# Locating the pressure at which SiO2 (P3_121) reached the desired lattice parameter a

The question was at which pressure the lattice parameter a of SiO2 (P3_121) would reach 4.8362 Å, within 0.0100 Å. Calculations with LAK in VASP 6.6.1 were used to answer it. No settings other than 0, 2, 4 and 8 GPa could be used for the runs.

The search began at 0 GPa, where the value came out at 4.9060 Å. The current result was too high. As pressure usually shortens the lattice parameters, the setting was moved to 4 GPa, where the value came out at 4.7711 Å.

A linear estimate from the last two runs placed the target near 2.1 GPa. The run was made at the nearest available setting, 2 GPa, and gave 4.8333 Å. Since the value was within the tolerance, the search concluded, having required three runs in all.